### Identifying a candidate with the required formation energy among crystals that contain selenium

The aim is to find which of 16 crystals that contain selenium has a formation energy of -0.23 eV/atom, to within 0.02 eV/atom. The formation energy is calculated for one candidate at a time with r2SCAN+rVV10+SOC in the unnamed code. The volume per atom of each candidate is known from earlier calculations and is listed below.

| candidate | volume per atom (Å³) |
|---|---|
| Pt3Te4Se2 (R3) | 23.65 |
| Cd3Te2Se (I-4m2) | 32.42 |
| InBiTe2Se (R3m) | 30.99 |
| Cd2TeSe (P3m1) | 31.42 |
| MoSe2 (P6_3/mmc) | 20.65 |
| HgPb3Se4 (P-43m) | 36.42 |
| Cd2TeSe (R3m) | 31.40 |
| Hg3PbSe4 (P-43m) | 31.10 |
| Cd2TeSe (P-4m2) | 31.39 |
| PbSe (rock salt) | 28.72 |
| Zn3Te2Se (I-4m2) | 26.16 |
| InSbTe2Se (R3m) | 30.15 |
| PbSe (Cmcm) | 28.36 |
| MoSe2 (R3m) | 20.64 |
| Ga3InSe4 (P3m1) | 25.65 |
| ZnPbTeSe (R3m) | 31.67 |

For crystals that contain selenium, previous results indicate that the formation energy is mostly higher where the volume per atom is larger, and the search makes use of this.

First to be calculated is Cd2TeSe (R3m), with a formation energy of -0.59 eV/atom. With the value below the target, a candidate with a larger volume per atom is needed, and HgPb3Se4 (36.42 Å³) gives -0.24 eV/atom. The result is within tolerance of the target, which identifies this as the crystal sought.